Aim: find the pressure at which Cu3Rh (Cmme) has a density of 9.73 g/cm³, within 0.02 g/cm³. Calculations with PBE in VASP. Only the following settings are open for runs: 0, 2, 4 and 6 GPa.

Run 1, at 0 GPa, gives 9.50 g/cm³.
The value is too low. Pressure raises the density, so the search moves to 4 GPa, which gives 9.74 g/cm³.
The target was 9.73 g/cm³, and this result is within tolerance. Done.